# Tuning the longitudinal speed of sound of PbTiO3 (P4mm) through the strain along [001] under uniaxial stress

To find the strain along [001] under uniaxial stress at which PbTiO3 (P4mm) attains a longitudinal speed of sound of 4.446 km/s, within 0.030 km/s, we performed a series of PBEsol calculations with Quantum ESPRESSO. Since runs are possible only at -1.5, -0.75, 0, +0.75 and +1.5 %, the answer is restricted to these values.

An initial calculation at 0 % yields 4.333 km/s. As this falls short of the target and the direction of the dependence was not yet known, we made a second run at +1.5 % and obtained 3.962 km/s. From a linear estimate through the previous two runs, the target should lie at about -0.46 %. The closest setting that can be used is -0.75 %, and it gives 4.450 km/s. This is close enough to the target of 4.446 km/s to fall within the tolerance, which ended the search.